The question was which of 16 crystals that contain silicon had a volume per atom of 9.2 Å³, within 0.5 Å³. The volume per atom was calculated for one candidate at a time with MACE-MPA-0 in MACE.

The mean atomic mass was already known for each candidate and is listed below.

| candidate | structure | mean atomic mass (u) |
|---|---|---|
| Si2Ge | Imm2 | 43 |
| Si6Ge5Sn | P3m1 | 54 |
| NbSiO4 | Cmmm | 31 |
| SiSn3O8 | Pmm2 | 43 |
| CoPdIr2Si8 | Cmmm | 65 |
| MoSi2 | Fddd | 51 |
| Mn2Co2SiGe | P-6m2 | 55 |
| NiRuSi4 | R-3m | 45 |
| LuY3Si6N8O6 | Cm | 34 |
| ZrSiO4 | P2/c | 31 |
| TiPt2IrSi4 | Pm | 93 |
| Ti2TaSi6 | C222 | 49 |
| CoNiPdSi6 | Imm2 | 44 |
| SiGe | Ama2 | 50 |
| SiO2 | I4_1/amd | 20 |
| Zn2Cu4SiGeS8 | C2 | 46 |

In earlier results for crystals that contain silicon, those with a higher mean atomic mass tended to have a larger volume per atom. Candidates were chosen with this in mind. The first candidate was NiRuSi4, whose volume per atom came out as 14.4 Å³. To bring the value down, SiO2 was calculated next, its mean atomic mass being 20 u and thus lower. The result was 8.9 Å³. The crystal therefore met the requirement, and the search stopped here.